The question is which strain along [0001] under uniaxial stress brings the volume per atom of LuF3 (P-3m1) to 13.905 Å³, with a tolerance of 0.020 Å³. It is answered with PBE+D3 calculations in CP2K. Only the following settings can be computed: -3.6, -2.4, -1.2 and 0 %.

A first run at 0 % yields 14.182 Å³.

The next run uses -2.4 % and gives 13.914 Å³. It was chosen because the value so far is too high and stretching a crystal usually gives it more volume. This run is within the tolerance. No further settings are tried.